**Memo: which of the crystals that contain yttrium meets the wanted mean nearest-neighbour distance**

I am looking for a crystal among 13 crystals that contain yttrium whose mean nearest-neighbour distance is 2.532 Å, give or take 0.050 Å. Each candidate is calculated separately with SevenNet-0 in SevenNet 0.13.0.

The mean atomic mass of each candidate is known in advance, as listed here.

| candidate | mean atomic mass (u) |
|---|---|
| YScO3 (Pnma) | 36 |
| Y2Hf2O7 (C2/m) | 59 |
| Y2Hf2O7 (Fd-3m) | 59 |
| YAl2InO6 (R32) | 35 |
| YPb2 (Cmce) | 168 |
| YFe2Si2 (I4/mmm) | 51 |
| YTaO4 (C2/m) | 56 |
| Y2O3 (Pbcn) | 45 |
| LuYSn6 (P4/mmm) | 122 |
| YScAl2N4 (C2) | 30 |
| YAgSO (I-4m2) | 61 |
| LiYZr2O6 (Amm2) | 37 |
| YSc2In2N5 (Imm2) | 48 |

For crystals that contain yttrium, earlier results link a higher mean atomic mass to a larger mean nearest-neighbour distance in most cases. That guided which candidate I took.

The first candidate is YTaO4, with a mean nearest-neighbour distance of 1.988 Å. The value lies below the target, which points to a higher mean atomic mass. The next candidate is LuYSn6, with 122 u, and it yields 3.308 Å. Since the result is above the target, I picked a crystal with a lower mean atomic mass: Y2Hf2O7 (C2/m), at 59 u. It gives 2.026 Å. That is too low, so the next candidate should have a higher mean atomic mass. I chose YAgSO, whose mean atomic mass is 61 u. It gives 2.506 Å. That is within tolerance of the target, so this is the crystal the search was for.